Question: which of 8 sheets that contain bismuth has an ionisation energy of 5.1 eV, within 0.1 eV? We calculate the ionisation energy with rVV10 in the unnamed code, one candidate at a time.

For every candidate, the band gap is available from earlier calculations. They are listed below.

```
candidate,form,band gap (eV)
SiBiTe3,single layer,1.32
GeSnBi4Te8,2 layers,0.55
BiSb5Te6Se3,2 layers,0.38
Bi2Se3,2 layers,0.88
Bi4Sb2Te9,single layer,0.74
In2Bi2Sb2Te9,single layer,0.40
Bi3SbTe6,single layer,0.82
GeSnBi4S8,2 layers,0.65
```

Earlier results on sheets that contain bismuth link the two properties. Where the band gap is larger, the ionisation energy is mostly higher as well, and this guides which candidate to try. The first crystal calculated is Bi4Sb2Te9. Result: 5.4 eV. Too high. So next a crystal with a smaller band gap: In2Bi2Sb2Te9, whose band gap is 0.40 eV. It gives 5.3 eV. Above target. Next is BiSb5Te6Se3, with a smaller band gap of 0.38 eV. Result: 5.1 eV. This crystal meets the condition, and the search ends here.